A target ionisation energy among films that contain nitrogen

Using PBEsol in SIESTA, I calculate the ionisation energy of one candidate at a time until one of 13 films that contain nitrogen reaches 6.1 eV, within 0.1 eV.

For each candidate, the mean nearest-neighbour distance is known from earlier calculations and is given here.

```
candidate        crystal structure                     film  mean nearest-neighbour distance (Å)
Li3N(11-20)                 P6/mmm                   12.6 Å                                 1.98
InN(10-10)                wurtzite                   12.4 Å                                 2.13
Si3N4(0001)                 P6_3/m                    5.8 Å                                 1.68
ScAlN2(110)                 P4/mmm                    8.6 Å                                 2.07
Ca2NCl(11-20)                P-3m1                    5.4 Å                                 2.36
LiZnN(110)                       –  10 Å, Li at the surface                                 2.07
ScN(110)                 rock salt                    9.6 Å                                 2.11
Li2Zn3InN3(110)                  –  10 Å, In at the surface                                 2.09
BN(11-20)                 wurtzite                    5.1 Å                                 1.47
TaSeN(010)                  P2_1/c                    5.7 Å                                 2.14
ScInN2(001)               I4_1/amd                    6.8 Å                                 2.21
Zn2NCl(010)                 Pna2_1                    3.6 Å                                 1.95
Ga2PN(11-20)                  P3m1                    5.3 Å                                 2.02
```

I choose the next candidate using a trend from earlier results: in films that contain nitrogen, a larger mean nearest-neighbour distance mostly comes with a lower ionisation energy.

The first candidate is Zn2NCl(010). Its ionisation energy comes out as 5.7 eV. That is too low, so I turn to a crystal with a smaller mean nearest-neighbour distance: Si3N4(0001), whose mean nearest-neighbour distance is 1.68 Å. It gives 6.1 eV. That matches the target of 6.1 eV, and I stop after two runs.